The goal is to find the share of Mg replaced by Ba at which the bulk modulus of MgO (rock salt) comes to 103 GPa, give or take 3 GPa. The tool for this is PBEsol, run in VASP 6.6.1. The calculations could be run only at 0, 25, 50, 75 and 100 %.

We start at 0 %. The result is 161 GPa. Starting at one end of the range gave a value above the target. The search can now only go in one direction. It continues with 25 %. The result there is 111 GPa.

The last step went the right way, but not far enough. The next run goes further, to 50 %, and gives 94 GPa. The two neighbouring settings 25 % and 50 % enclose the target of 103 GPa. Yet neither result lands within the tolerance. There is no setting in between to try. The best available is 25 %, at 111 GPa. A linear estimate places the target near 37 %.